## Tuning the lattice parameter a of SrAl2SnO6 (I-42m) by pressure

The task is to locate the pressure at which SrAl2SnO6 (I-42m) reaches a lattice parameter a of 5.280 Å, with a tolerance of 0.004 Å. Calculations were done with r2SCAN in VASP. Only the following settings can be checked: 0, 2, 4 and 6 GPa.

At 4 GPa, the starting point, the result is 5.231 Å. At this stage the value is too low. Given that pressure usually shortens the lattice parameters, 2 GPa is the setting to try. It returns 5.255 Å. From the last two points, a linear estimate places the target at about −0.1 GPa. The run at 0 GPa, the closest setting, returns 5.282 Å. This lies within tolerance of the target of 5.280 Å, and the search ends after three runs.